A density of 7.432 g/cm³, within 0.030 g/cm³, is targeted for TiNb2N3 (Immm) by varying the biaxial strain in the (100) plane. All runs were made in VASP 6.6.1 with PBEsol. Only a fixed set of settings can be used for the runs, namely -3, -1.5, 0, +1.5 and +3 %.

At 0 %, a value of 7.549 g/cm³ is obtained. The value so far is too high. Since stretching a crystal usually lowers its density, the next run uses +1.5 %, which gives 7.415 g/cm³. The target is reached at +1.5 %, where 7.415 g/cm³ is obtained. This took two runs. Interpolating between the runs, a value of exactly 7.432 g/cm³ is estimated at about +1.31 %.